For Mn2GaInNi4 (R-3m), we look for the strain along [1-100] under uniaxial stress that brings the density of states near the Fermi level to 0.47 states/eV per atom, within 0.01 states/eV per atom. Each setting is calculated with r2SCAN, using VASP 6.6.1. All structures used here come from an earlier relaxation with PBEsol. Only the following settings can be run: -3.6, -2.4, -1.2 and 0 %.

The first run, at 0 %, gives 0.68 states/eV per atom. Next run: −2.4 %, which gives 0.53 states/eV per atom. It was chosen because the first run used a setting at one end of the range and gave too high a value, so all remaining candidates lie on one side. A linear estimate through the two latest runs points to about −3.4 %. Taking the nearest setting, −3.6 %, we obtain 0.47 states/eV per atom. That is close enough to the target 0.47 states/eV per atom, and the search ends after three runs.